The question is at which biaxial strain in the (001) plane the band gap of InCu7O4 (C2/m) reaches 0.463 eV, within 0.005 eV. We answer it with PBE calculations in Quantum ESPRESSO 7.5. The settings we can actually compute are -1, -0.5, 0, +0.5 and +1 %, and no others.

The first calculation is at 0 %, and it gives 0.517 eV. This is above the target, and one run is not enough to know which way to move. At -0.5 % the result is 0.491 eV. Drawing a line through the last two points puts the target near -1.04 %. We take -1 %, the closest option, and get 0.466 eV. That is inside the tolerance. No further runs are needed.